Calculations with PBE+rVV10L, done in VASP, are used to find the thickness of a film with (110) faces at which the band gap of BaSrO2 (P4/mmm) comes to 1.739 eV, within a tolerance of 0.020 eV. The crystal structures had been relaxed with PBE before these calculations. For reference, the available settings are 5.4, 8.2, 10.9 and 13.6 Å, and no others.

The first run, at 5.4 Å, gives 1.526 eV.

Since the first run already used the outermost setting and fell short, only one side of the range is left to try. With 8.2 Å, the value comes out at 1.743 eV.

With this, the target of 1.739 eV is reached within the tolerance, and no further runs are needed.